**Finding the biaxial strain in the (001) plane that gives SnO2 (rutile) a desired phonon-limited electron mobility at 300 K**

At which biaxial strain in the (001) plane does the phonon-limited electron mobility at 300 K of SnO2 (rutile) come to 319.56 cm²/(V s), within a tolerance of 0.90 cm²/(V s)? To answer this, a series of PBEsol calculations was run in Quantum ESPRESSO 7.5. Mobilities combine HSE06 bands (VASP) with GGA electron–phonon couplings (Quantum ESPRESSO). Calculations are available only at -1.5, -1, -0.5 and 0 %, so the answer can be given only in terms of these settings.

The search begins at 0 %, where the calculation yields 338.80 cm²/(V s). With the first run at one end of the range producing a value that was too high, only settings lying on one side were left to examine. Of these, -1 % came next, and the result was 324.23 cm²/(V s). Drawing a straight line through the two most recent runs places the target at roughly -1.32 %, so the next run is made at the nearest available setting, -1.5 %, and gives 319.92 cm²/(V s). With this value inside the tolerance, the search is complete, having taken three runs in total.